The question was at which share of S replaced by Se the lattice parameter a of Mo2TeS3 (single layer) reaches 3.29 Å, within 0.01 Å. I answered it with PBEsol calculations in GPAW. For the setting itself, the options are limited to 0, 33.3, 66.7 and 100 %.

The first run, at 0 %, gave 3.22 Å.
After the first result came back too low at an end of the range, the search could only go one way. 66.7 % was next in line and returned 3.29 Å.
That was close enough, so the search ended after two runs.